The band gap of Sr2SnO4 (I4/mmm) as a function of biaxial strain in the (100) plane

The question is this. At which biaxial strain in the (100) plane does the band gap of Sr2SnO4 (I4/mmm) reach 3.589 eV, within 0.030 eV? We answer it with calculations using r2SCAN+D3(BJ) in GPAW 26.7.0. These results rest on structures relaxed with PBEsol, which is another method than the one used here. Runs can only be made at -2.4, -1.2, 0, +1.2 and +2.4 %.

Our first run is at +1.2 %. It yields 3.437 eV. Too low. Since one run gives no direction, the next run is at 0 %, and it yields 3.600 eV. That is close enough to 3.589 eV, and we can stop here. If we interpolate between the runs, 3.589 eV is reached exactly at roughly +0.08 %.